The aim is to establish, by SCAN calculations in VASP, the biaxial strain in its plane at which the band gap of GeSnSb4Te8 (single layer) equals 0.23 eV to within 0.01 eV. The geometries used here are those obtained from an earlier relaxation with PBEsol. The settings that can be calculated are 0, +1, +2 and +4 %. Values in between cannot be run.

Starting at 0 %, the value obtained is 0.51 eV. Because the first setting was at the edge of the range and its value was too high, the remaining settings all lie in one direction. +2 % follows and returns 0.37 eV. A straight line through the last two runs suggests +4.0 %. The nearest setting that can be used is +4 %, giving 0.23 eV. That lies within tolerance, and no further runs are needed.